### Finding the strain along [001] under uniaxial stress at which Pb2TeSe (P4mm) reached a chosen minimum direct gap

The aim of this part was to find the strain along [001] under uniaxial stress at which the minimum direct gap of Pb2TeSe (P4mm) reached 0.876 eV, within 0.010 eV. To answer this, calculations were run with GLLB-SC in GPAW. Before these calculations, all structures had been relaxed with r2SCAN. The only settings at which runs could be carried out were -1, -0.5, 0, +0.5 and +1 %.

The first run, at 0 %, gave 1.001 eV. The value was above the target. Since one run could not show the direction, a second run was made at +0.5 %, which gave 1.082 eV. From a straight line through the two most recent runs, the target lay at about −0.77 %. The next run was made at −1 %, the nearest available setting, and gave 0.875 eV. The result was within the tolerance, and the search ended here after three runs.